The search covers 9 crystals that contain titanium. Goal: a density of 6.949 g/cm³, within 0.200 g/cm³. Each candidate is run separately with PET-OMat-S in UPET.

The mean atomic mass is already known for every candidate:

```
candidate      structure  mean atomic mass (u)
Ti2MnCo           P4/mmm                  52.4
TiW                   R3                 115.9
Ti2Co       antifluorite                  51.6
Zr2TiVSi4           Pmm2                  49.2
ZrHfTi2Si8          C222                  49.2
ZrTi4N5             C2/m                  35.3
Ti2CN               Pmm2                  30.4
TiAlAg6             Pmm2                  90.3
TiAl2CoPt2          Amm2                  91.8
```

Earlier results for crystals that contain titanium show that a higher mean atomic mass mostly goes with a higher density. This guides the choice.

First up: Zr2TiVSi4. Result: 5.064 g/cm³.

Below target, so Ti2Co is chosen for its higher mean atomic mass of 51.6 u. It yields 5.295 g/cm³.

To bring the value up, the next candidate has a higher mean atomic mass: Ti2MnCo (52.4 u). It returns 6.646 g/cm³.

The last result is below the target, so the search moves to a higher mean atomic mass. TiAlAg6, with 90.3 u, gives 8.720 g/cm³.

No match was found. Given the rule that guided the search and the values found so far, the mean atomic mass of the wanted crystal should fall between 52.4 u and 90.3 u. Every untried candidate lies outside that range. The nearest value came from Ti2MnCo, at 6.646 g/cm³.